The question for Zr2Ta3C5 (C2/m) is at which biaxial strain in the (001) plane its volume per atom reaches 11.722 Å³, within 0.020 Å³. We answer it with PBEsol calculations in VASP 6.6.1. Runs exist for 0, +0.75, +1.5 and +2.25 % and for no other settings, so the question has to be answered on this grid.

Our first run is at +1.5 %. It gives 11.849 Å³. As stretching a crystal usually gives it more volume, and the present value is too high, the search moves towards +0.75 %. With this setting we obtain 11.719 Å³.

This agrees with the target within the tolerance, which concludes the search. Between the runs, an interpolation places the exact value of 11.722 Å³ at about +0.767 %.